At which biaxial strain in the (010) plane does the mean nearest-neighbour distance of Cd2Hg2Te2SeS (Pmm2) reach 2.627 Å, within 0.001 Å? Calculations with Stillinger-Weber in LAMMPS answer this. Only the settings -2.25, -1.5, -0.75 and 0 % are available for calculation.

The search opens at 0 % with a result of 2.634 Å.

The current value is too high. It is known that stretching a crystal usually moves its atoms apart, so the search shifts to -0.75 % and finds 2.627 Å. That meets the target of 2.627 Å within the tolerance, so no further runs are needed.